**Effective hole mass among crystals that contain strontium**

Goal: among 9 crystals that contain strontium, find one with an effective hole mass of 1.017 mₑ, within 0.050 mₑ. Effective hole mass is calculated one candidate at a time with LDA in GPAW 26.7.0. Before this step, each structure was relaxed with PBE.

Earlier calculations supply minimum direct gap for all candidates, listed below.

```
candidate           minimum direct gap (eV)
SrYGaO4 (I4mm)                        3.944
BaSrHf2O6 (Fm-3m)                     3.483
SrF2 (Pnma)                           6.615
Ba2SrSn3O9 (P-3m1)                    0.626
SrSnSe2 (R-3m)                        0.965
SrPb2Cl6 (I4/mmm)                     1.693
Sr3Se2S (P-6m2)                       2.382
SrHfAl2O6 (P-3m1)                     2.716
SrMgBr4 (R-3m)                        2.804
```

For crystals that contain strontium, a larger minimum direct gap has mostly gone with a larger effective hole mass in earlier results. That trend steers the selection.

First candidate: SrYGaO4. Effective hole mass: 1.504 mₑ.

The result is above target, so SrHfAl2O6, with a smaller minimum direct gap of 2.716 eV, is next. It gives 1.430 mₑ.

This is too high, so a crystal with a smaller minimum direct gap comes next: SrPb2Cl6, whose minimum direct gap is 1.693 eV. It gives 2.569 mₑ.

SrPb2Cl6 breaks the rule of thumb. Other factors besides minimum direct gap matter here. Result too high. Next candidate Ba2SrSn3O9, minimum direct gap 0.626 eV, smaller than before. Result 0.989 mₑ.

This crystal is the one the search was looking for.